This study searches for the biaxial strain in the (100) plane that brings the volume per atom of Ta2AsP (Imm2) to 16.84 Å³, to within 0.03 Å³, using MACE-MPA-0 calculations in MACE. Runs can be performed at -0.8, 0, +0.8 and +1.6 %, and at no settings in between.

A first calculation at 0 % returns 16.51 Å³. At this point the result is too low. It is known that stretching a crystal usually gives it more volume. This points the search toward +0.8 %, where the value is 16.68 Å³.

A straight line through the last two runs reaches the target at about +1.55 %. The nearest available setting is +1.6 %, which gives 16.85 Å³. The value is close enough to the target, and the search ends after three runs.